# The density of crystals of space group P4mm and the search for a target value

The task was to find which of 11 crystals of space group P4mm had a density of 6.5 g/cm³, within 0.2 g/cm³. The density was calculated with PBEsol in CP2K 2026.2 for one candidate at a time. Before the search began, the mean atomic mass of each candidate was known. It is given below.

\begin{tabular}{lr}
\hline
candidate & mean atomic mass (u) \\
\hline
SrHfO3 & 62.82 \\
BaNbAg2Sb4 & 116.63 \\
Al5Ni3CuRu & 47.56 \\
KTaSO2 & 56.82 \\
TaCo3Ru3W & 105.60 \\
BaCaTi2O6 & 36.91 \\
BaPd2SbP & 100.58 \\
HfRu2MoN2 & 84.10 \\
HfTiPb2O6 & 73.68 \\
NbCr2WN2 & 68.13 \\
BaZrAg2Sb4 & 116.42 \\
\hline
\end{tabular}

Since earlier results for crystals of space group P4mm mostly paired a higher mean atomic mass with a higher density, this was used to decide which candidate to try.

For the first candidate, TaCo3Ru3W, the density was 13.7 g/cm³.

To bring the value down, a candidate with a lower mean atomic mass was needed. The choice was BaCaTi2O6, at 36.91 u, and its result was 5.0 g/cm³.

The last two results, joined by a straight line, pointed to a mean atomic mass of about 48.75 u. The next candidate was therefore Al5Ni3CuRu, with 47.56 u, and it gave 6.4 g/cm³.

This identified the crystal that had been sought, so no more candidates were checked.